This search looks among 15 crystals of space group P4/mmm that contain oxygen for one whose density is 4.86 g/cm³ within 0.30 g/cm³, calculating candidates one by one with PBE in the unnamed plane-wave code. The mean atomic mass is already known for every candidate and is listed in the table below.

```
candidate  mean atomic mass (u)
Zn4BeO                    47.76
LaTaO                    111.95
ZnTlO2                    75.44
SrVHO2                    34.31
AlBO2                     17.45
Ge2TeO3                   53.48
Cd3HgO4                   75.23
SrZr2O3                   53.01
La3LuO2                  103.95
SrO                       51.81
MgBe2SO2                  17.73
ZnCd3O4                   58.33
TaSnO                    105.22
Ca2Al2O                   30.02
MnSnO4                    39.61
```

Previous results for crystals of space group P4/mmm that contain oxygen suggest that their density mostly rises with the mean atomic mass, being higher where the mean atomic mass is higher. This relation guided which candidates were tried.

The first calculation, for MnSnO4, yields 5.29 g/cm³.

With the result too high, the search moves to SrVHO2, whose mean atomic mass of 34.31 u is lower, and obtains 4.95 g/cm³.

That places it within the tolerance, and the search concludes after two runs.